**Searching crystals of space group R3m for a target effective hole mass**

Which of these 11 crystals of space group R3m has an effective hole mass of 0.210 mₑ, within 0.030 mₑ? We find out by running PBEsol in VASP on one candidate at a time. Earlier calculations tell us the minimum direct gap of all the candidates. Let us write them down.

```json
[
  {"candidate": "Ba4GeTe4Se", "minimum direct gap (eV)": 0.73},
  {"candidate": "Si3Ge4", "minimum direct gap (eV)": 0.67},
  {"candidate": "Al3InSb4", "minimum direct gap (eV)": 0.77},
  {"candidate": "Cd5Hg2S7", "minimum direct gap (eV)": 0.35},
  {"candidate": "Zn4Te2SeS", "minimum direct gap (eV)": 0.38},
  {"candidate": "Al7As6P", "minimum direct gap (eV)": 1.93},
  {"candidate": "Sc2O3", "minimum direct gap (eV)": 3.56},
  {"candidate": "Al3Ga2P5", "minimum direct gap (eV)": 1.94},
  {"candidate": "VGa3O7", "minimum direct gap (eV)": 3.32},
  {"candidate": "AlGa6As3P4", "minimum direct gap (eV)": 0.97},
  {"candidate": "Cs3RbLi2In2I12", "minimum direct gap (eV)": 0.99}
]
```

Here the minimum direct gap helps us. For crystals of space group R3m, earlier results show that a larger minimum direct gap mostly means a larger effective hole mass, so we pick candidates accordingly.

The first candidate is Ba4GeTe4Se, which gives 0.459 mₑ.

That is too high, so we pick a crystal with a smaller minimum direct gap: Cd5Hg2S7, at 0.35 eV, which gives 0.160 mₑ.

The linear estimate from our last two results points to a minimum direct gap of about 0.41 eV. We take Zn4Te2SeS, nearest at 0.38 eV, and get 0.202 mₑ.

This crystal meets 0.210 mₑ, and we need to look no further.